## Which of the crystals of two elements meets a set effective hole mass

Using GPAW with TASK, we calculate the effective hole mass of 11 crystals of two elements one at a time, until one reaches 0.409 mₑ within 0.030 mₑ. Prior to these calculations, each structure was relaxed using PBEsol. Below, each candidate is listed with its band gap from earlier calculations.

```
candidate	structure	band gap (eV)
GaAs	zinc blende	1.632
GaN	wurtzite	3.142
CaSe	rock salt	3.336
Na2Se	antifluorite	4.609
PbS	rock salt	1.260
Li3P	P6_3/mmc	1.742
MgS	rock salt	5.133
GaN	zinc blende	2.925
BeSe	zinc blende	3.913
BN	wurtzite	6.273
AlAs	zinc blende	2.452
```

Guiding the search is a trend seen earlier in crystals of two elements, whose members with a larger band gap mostly show a larger effective hole mass. The first candidate is GaN (wurtzite), with an effective hole mass of 0.463 mₑ. Too high. Moving to a smaller band gap, we try AlAs (2.452 eV) and get 0.300 mₑ. A linear estimate based on the last two results gives a band gap of about 2.913 eV. Of the remaining crystals, GaN (zinc blende) is closest at 2.925 eV, and its result is 0.403 mₑ. With this result, the crystal that was looked for is found after three runs.